Calculations with LDA in VASP seek the pressure at which the volume per atom of Si3GeSnC3 (Pm) equals 13.63 Å³, within 0.04 Å³. Calculations are available only at 0, 2.5, 5, 7.5 and 10 GPa.

The search starts at 2.5 GPa. This gives 13.43 Å³.

The result so far was too low. Since pressure lowers the volume per atom, the next run used 0 GPa. It gave 13.65 Å³.

This is close enough to the target. The search took two runs in all.